### Finding the pressure that gives RuO4 (C2/c) a chosen band gap

The aim was to find the pressure that brings the band gap of RuO4 (C2/c) to 1.90 eV, within 0.02 eV. I calculated it with vdW-DF-C09 in SIESTA 5.4.2. Only the settings 0, 2, 4, 6 and 8 GPa are open to calculation here.

My first run was at 0 GPa, and the result is 2.10 eV.

The first run was at an extreme setting and gave a value that was too high. Only settings on one side of it remain, so I continued with 4 GPa, which gives 1.89 eV.

This is within the tolerance, so I ended the search here.